At which strain along [001] under uniaxial stress does the basal-plane product of resistivity and mean free path of RuO2 (rutile) reach 11.71 ×10⁻¹⁶ Ω m²? A deviation of 0.03 ×10⁻¹⁶ Ω m² is allowed. The runs use PBEsol in the unnamed code. The settings at which a calculation may be performed are restricted to -1, -0.5, 0, +0.5 and +1 %.

The first run is at 0 %. It gives 12.14 ×10⁻¹⁶ Ω m². This is too high. One run does not show which way to go. So the second run is at -1 %. It gives 11.71 ×10⁻¹⁶ Ω m². The target is 11.71 ×10⁻¹⁶ Ω m², and this is within the tolerance. We stop here.